This section finds the biaxial strain in the (11-20) plane giving Mg4Zn3O7 (R3m) a volume per atom of 8.98 Å³, within 0.03 Å³, using PBEsol calculations in VASP. No runs are provided outside the set -4.5, -3, -1.5 and 0 %.

At 0 %, the first calculation yields 9.51 Å³. The current value is too high. Since stretching a crystal usually gives it more volume, the next setting is −1.5 %, which gives 9.32 Å³. The last two runs, joined by a straight line, give an estimate of −4.2 %. At −4.5 %, the nearest setting available, the result is 8.97 Å³. The result matches 8.98 Å³ within the tolerance. The search ends after three runs.